## Crystals of space group F-43m screened for a prescribed band gap

From a set of 9 crystals of space group F-43m, a crystal with a band gap of 1.6 eV, allowing a deviation of 0.1 eV, is to be found. Each candidate is calculated individually in GPAW at the PBEsol level.

Known values of the mean atomic mass for the candidates are collected in the table below.

\begin{tabular}{lr}
\hline
candidate & mean atomic mass (u) \\
\hline
Mn2PdPt & 103 \\
KClO4 & 23 \\
BaZrTiSnO6 & 49 \\
LiAlFe4Se8 & 64 \\
GaMo4Se8 & 83 \\
BaSrMgTeO6 & 47 \\
LiScCo4Se8 & 66 \\
Ga4InAuSe8 & 87 \\
TiCo4Mo & 63 \\
\hline
\end{tabular}

In earlier results for crystals of space group F-43m, the band gap is mostly smaller when the mean atomic mass is higher. The selection of candidates is based on this. The search starts with GaMo4Se8, which gives 0.0 eV. This result is below the target, so a crystal with a lower mean atomic mass is taken next: TiCo4Mo, whose mean atomic mass is 63 u. It gives 0.0 eV. A lower mean atomic mass is sought in the next candidate because the last result lies below the target. This leads to BaSrMgTeO6, with 47 u, which gives 2.4 eV. Drawing a straight line through the last two points, the target should sit near a mean atomic mass of 52 u. BaZrTiSnO6 is nearest among those left, with 49 u, and comes out at 2.2 eV. The search was concluded without a match after four runs. Based on the results obtained and the rule used to guide the search, the sought crystal is expected to have a mean atomic mass between 49 u and 63 u, but none of the untried candidates falls within this range. The closest result was obtained for BaZrTiSnO6, with 2.2 eV.